# Tuning the uniaxial stress of AlGa3As2P2 (Cm) by strain along [001] under uniaxial stress

At which strain along [001] under uniaxial stress does AlGa3As2P2 (Cm) have a uniaxial stress of 1.00 GPa, within 0.20 GPa? This is determined with PBE calculations in the unnamed code. Calculations can be set up at -1.5, -0.75, +0.75 and +1.5 % and at no other settings.

A first calculation at −1.5 % yields −1.75 GPa. More stretching needs more tensile stress. As the value is too low, +0.75 % is the next setting to try. It gives 0.86 GPa. The result lies within the tolerance, and no further runs are needed.